Finding a crystal with the wanted basal-plane lattice thermal conductivity at 300 K among crystals that contain silicon

This page follows a search among 8 crystals that contain silicon for a basal-plane lattice thermal conductivity at 300 K of 69.1 W/(m K), within 2.0 W/(m K). Each candidate gets its own r2SCAN calculation in VASP 6.6.1. Earlier calculations give the transverse speed of sound for every candidate, as the following table shows.

\begin{tabular}{lr}
\hline
candidate & transverse speed of sound (km/s) \\
\hline
Si5Ge (P3m1) & 4.850 \\
SiC (P6\_3mc) & 7.961 \\
SiGe (P-6m2) & 3.945 \\
Si7Ge (I-42m) & 4.984 \\
Si7C (I-42m) & 5.802 \\
Si5Sn (P3m1) & 4.217 \\
SiO2 (P3\_221) & 4.109 \\
Si7Sn (I-42m) & 4.486 \\
\hline
\end{tabular}

We choose candidates using a trend from earlier results for crystals that contain silicon: where the transverse speed of sound is higher, the basal-plane lattice thermal conductivity at 300 K is mostly higher.

We begin with Si7C and obtain a basal-plane lattice thermal conductivity at 300 K of 101.5 W/(m K).

We need a lower result, so we take Si5Ge, with a lower transverse speed of sound of 4.850 km/s. The calculation gives 83.4 W/(m K).

From the last two points, a straight line gave about 4.098 km/s for the transverse speed of sound at the target. SiO2 (P3_221), with 4.109 km/s, was nearest among those left and gave 5.6 W/(m K).

A straight line through the last two results puts the target at a transverse speed of sound of about 4.714 km/s. Of the crystals left, Si7Sn comes nearest, with 4.486 km/s. It gives 44.4 W/(m K).

No untried candidate lies in the range the search now points to. The results and the search rule call for a transverse speed of sound between 4.486 km/s and 4.850 km/s. The closest we get is 83.4 W/(m K), for Si5Ge, so the search ends without a match.